**Locating a target density for Mg2Si (antifluorite) by varying the pressure**

We seek the pressure at which Mg2Si (antifluorite) attains a density of 2.15 g/cm³, within 0.01 g/cm³, using AM05 calculations in Quantum ESPRESSO 7.5. Calculations are, however, available only at 0, 1.5, 3 and 4.5 GPa, so the answer must be drawn from these settings alone.

The first run, at 0 GPa, gives 2.01 g/cm³.

It is known that pressure raises the density. As the result obtained so far is too low, the search moves accordingly to 3 GPa, where the value is 2.11 g/cm³.

A straight line through the last two runs reaches the target at about 4.2 GPa. The nearest available setting is 4.5 GPa, which gives 2.16 g/cm³.

With the target met to within the tolerance, nothing further is required.

The table that follows sets out all of these runs in the sequence in which they were performed.

| pressure (GPa) | density (g/cm³) |
|---|---|
| 0 | 2.01 |
| 3 | 2.11 |
| 4.5 | 2.16 |